# Setting the density of MgF2 (rutile) by adjusting the pressure

Using PBE in GPAW, I searched for the pressure at which MgF2 (rutile) has a density of 3.136 g/cm³, within 0.010 g/cm³. Runs were only possible at 0, 3, 6 and 9 GPa, so the answer is limited to those points.

Starting at 0 GPa, the result is 3.039 g/cm³. Here the physics helps: pressure raises the density. With the current value too low, the search moves to 3 GPa, giving 3.131 g/cm³. That is within tolerance of the target, so the search stops here.